A band gap of 5.3 eV, within 0.2 eV, is the target for a search among 10 crystals of three elements. The calculations use r2SCAN in the unnamed plane-wave code, one candidate after another.

The table gives the mean nearest-neighbour distance of the candidates, known from earlier calculations.

| candidate | structure | mean nearest-neighbour distance (Å) |
|---|---|---|
| Al2CuRh | C2/m | 2.56 |
| Al2SnO4 | Ama2 | 1.80 |
| Ga5Sb2As3 | Imm2 | 2.49 |
| LaPd2As2 | I4/mmm | 2.69 |
| Si2N2O | Imm2 | 1.66 |
| Ga3PN2 | Cmc2_1 | 2.03 |
| ZnCd2S3 | C2 | 2.42 |
| CuBiH4 | Cmmm | 1.76 |
| Zn4Te3Se | P-4m2 | 2.59 |
| AlGa7As8 | Pm | 2.45 |

For crystals of three elements, earlier results link a larger mean nearest-neighbour distance to a smaller band gap in most cases. The choice of the next candidate follows this trend.

First comes Ga5Sb2As3. Its band gap is 0.3 eV.

Since the value lies below the target, CuBiH4 is chosen next for its smaller mean nearest-neighbour distance of 1.76 Å. It yields 0.0 eV.

Against the rule of thumb, CuBiH4 moved the result away from the target. The mean nearest-neighbour distance alone does not decide the outcome. To raise the result, a crystal with a smaller mean nearest-neighbour distance is taken: Si2N2O (1.66 Å). Its result is 5.4 eV.

The result lies within the tolerance, so this crystal is the one sought. The search took three runs.